I tried to determine the biaxial strain in the (010) plane at which CrNiPdPt (P2/m) reaches a mean nearest-neighbour distance of 2.620 Å, allowing a deviation of 0.003 Å. All runs were done with PBEsol in VASP. My calculations are limited to the settings -1.6, -0.8, 0, +0.8 and +1.6 %.

For a starting point I chose +0.8 %. This gave 2.642 Å.

The value so far was too high. Since stretching a crystal usually moves its atoms apart, I moved to −0.8 %, which gave 2.618 Å.

The result is within the tolerance, which ended the search after two runs.

From an interpolation between the runs, 2.620 Å itself would be reached at about −0.667 %.